The question here is which pressure brings the lattice parameter a of IrSn2 (fluorite) to 6.427 Å, with a tolerance of 0.003 Å. The runs were done with PW91 in SIESTA 5.4.2. The set of possible settings is limited to 0, 1, 2 and 3 GPa.

The search begins with a run at 0 GPa, which gives 6.461 Å. The current result is too high. We know that pressure usually shortens the lattice parameters, so we move to 1 GPa, and the value there is 6.443 Å. A linear estimate from the last two runs puts the target near 1.9 GPa. We run at 2 GPa, the closest setting available, and get 6.425 Å. That is within the tolerance, which ends the search after three runs.

The runs described above are listed here in the sequence in which they were done.

| pressure (GPa) | a (Å) |
|---|---|
| 0 | 6.461 |
| 1 | 6.443 |
| 2 | 6.425 |